Tuning the ionisation energy of MgSiO3 (C2/m) by thickness of a film with (001) faces

For MgSiO3 (C2/m), the thickness of a film with (001) faces is sought that gives an ionisation energy of 6.020 eV, with a tolerance of 0.004 eV. All runs use PBE in VASP. The available settings are limited to 5.6, 11.1, 16.7 and 22.2 Å, and each run uses one of these.

At 11.1 Å the first result is 6.073 eV. Above target, direction unknown. Second run at 5.6 Å: 6.402 eV.

The result moved away from the target, so the direction is reversed and 16.7 Å is tried, yielding 6.028 eV. The step went in the right direction but not far enough, so the next run is at 22.2 Å, further on. It gives 6.018 eV. That lies within the tolerance, and no further runs are needed.